### Looking through films that contain arsenic for the right ionisation energy

My goal was to find, among 10 films that contain arsenic, one whose ionisation energy comes to 5.22 eV within 0.06 eV. I ran r2SCAN+rVV10 calculations in the unnamed code for one candidate at a time. Here is the mean nearest-neighbour distance for each candidate, taken from earlier calculations:

```
candidate          crystal structure                     film  mean nearest-neighbour distance (Å)
Zn2AsBr(11-20)                   R3m                    6.1 Å                                 2.38
ZnSnAsP(010)                      Cc                   12.2 Å                                 2.41
AlAs(10-10)                        –  14 Å, As at the surface                                 2.42
Al4SbAsP2(11-20)                 R3m                    6.0 Å                                 2.39
In6SbAs2P3(10-10)               P31m                   19.2 Å                                 2.58
RbPb2AsBr2(11-20)              P-6m2                    4.3 Å                                 2.96
GaInAs2(11-20)                  P3m1                   10.4 Å                                 2.50
Ca4As2O(100)                  I4/mmm                    9.0 Å                                 2.56
NiAsO4(110)                   I4_1md                   13.2 Å                                 1.80
BaMg2As2(11-20)                P-3m1                   11.2 Å                                 2.77
```

From what we already know about films that contain arsenic, a lower ionisation energy usually comes with a larger mean nearest-neighbour distance. That guided the next pick.

1. I started with RbPb2AsBr2(11-20), whose ionisation energy came out at 4.44 eV.
2. That was too low. I tried BaMg2As2(11-20) next, with a mean nearest-neighbour distance of 2.77 Å, which is smaller, and found 4.12 eV.
3. BaMg2As2(11-20) moved the result away from the target despite its mean nearest-neighbour distance, which shows that mean nearest-neighbour distance isn't the whole story. The search went on from there. As the last result was too low, the search moved to a smaller mean nearest-neighbour distance and took GaInAs2(11-20) (2.50 Å), giving 5.27 eV.

So this is the crystal I was looking for, and I stopped after three runs.